For TiO2 (P4_2/mnm), the density is to be brought to 4.35 g/cm³, within 0.01 g/cm³, by choosing the pressure. Calculations with PBEsol in SIESTA 5.4.2 at different settings settle the question. Calculations are available only at 0, 2.5, 5 and 7.5 GPa, so the answer has to be chosen from among these settings.

At 7.5 GPa, the first run gives a value of 4.39 g/cm³. The result up to now is too high. It is known that pressure raises the density, so the setting should be changed in that sense, and we therefore try 5 GPa, obtaining 4.35 g/cm³. Since this lies within the tolerance of the target value, we stop here, having made two runs in total.